Target: lattice parameter c of InNi2Sb (P2_1) equal to 5.091 Å (tolerance 0.010 Å). Varied: pressure. Method: MACE-MPA-0, MACE. Runs exist for 0, 4, 8 and 16 GPa only. Other settings are not covered.

The first run, at 0 GPa, gives 5.229 Å. 8 GPa is chosen next. The value so far is too high, and pressure usually shortens the lattice parameters. The run with 8 GPa gives 5.097 Å. With 5.097 Å at 8 GPa, the target of 5.091 Å is met after two runs.